This search looks for the biaxial strain in the (001) plane that gives HfNbPb2O6 (P4/mmm) a density of 9.395 g/cm³, within 0.020 g/cm³. Each run is a calculation with PET-MAD-S 1.6 in UPET. The calculations could be run only at -1.5, -0.75, 0, +0.75 and +1.5 %.

We start at -0.75 %. The result is 9.579 g/cm³.

The value stands too high at this point. Because stretching a crystal usually lowers its density, the right move is clear. The search goes to +0.75 %. There it finds 9.384 g/cm³.

That is within the tolerance, so the search ends here.

Between the runs, an interpolation puts exactly 9.395 g/cm³ at about +0.665 %.